## Finding the strain along [110] under uniaxial stress that gives In (I4/mmm) a target Drude plasma energy

The aim is to find the strain along [110] under uniaxial stress that brings the Drude plasma energy of In (I4/mmm) to 10.248 eV, with a tolerance of 0.005 eV. Runs were done with optB86b-vdW in VASP. Structural relaxation was done separately with r2SCAN, and the relaxed structures were used as input. Only a fixed set of settings can be used for the runs, namely -0.8, 0, +0.8 and +1.6 %.

At +1.6 %, a value of 10.152 eV is obtained. A result that is too low at the edge of the range leaves only one direction open. Accordingly, +0.8 % was chosen next, giving 10.177 eV. From a straight line through the two most recent results, the target should be met near -1.47 %. The run was made at -0.8 %, the nearest possible setting, giving 10.262 eV. Since the target falls between the values obtained at -0.8 % and +0.8 %, a run at 0 % was made, giving 10.249 eV. With this, the tolerance is satisfied and the search was stopped.

All runs described above are listed below in the order in which they were carried out.

```
strain (%)  Drude plasma energy (eV)
1.6                           10.152
0.8                           10.177
-0.8                          10.262
0                             10.249
```